Question: which of 14 crystals of three elements has a band gap of 5.303 eV, within 0.080 eV? We calculate the band gap one candidate at a time, using r2SCAN+rVV10 in the unnamed plane-wave code.

The table below gives the known mean atomic mass of each candidate.

```
candidate,structure,mean atomic mass (u)
NaPN2,I-42d,20.5
AlFe2Mo,Heusler,58.7
SnSeS,C2/m,76.6
Sb4Se3S3,P2/m,82.0
VBiSe4,P-6m2,96.0
Sc2CCl2,P-3m1,34.6
MgZn4O5,I-4m2,36.6
InCuAu2,I4/mmm,143.1
SnPbSe2,R-3m,121.0
Ge2SeS,P2_1/m,64.1
Be3HgO4,I-42m,36.5
Mo4TeS7,Cm,61.3
MgHfN2,I4_1/amd,57.7
Al4Se3S,P3m1,47.1
```

The choice is guided by earlier results for crystals of three elements. They show that a higher mean atomic mass mostly comes with a smaller band gap.

The search begins with VBiSe4, which gives 0.000 eV. The result is below the target. The next candidate should have a lower mean atomic mass. We take NaPN2, whose mean atomic mass is 20.5 u, and get 5.281 eV. The result is close enough to the target. So this crystal is the one we wanted.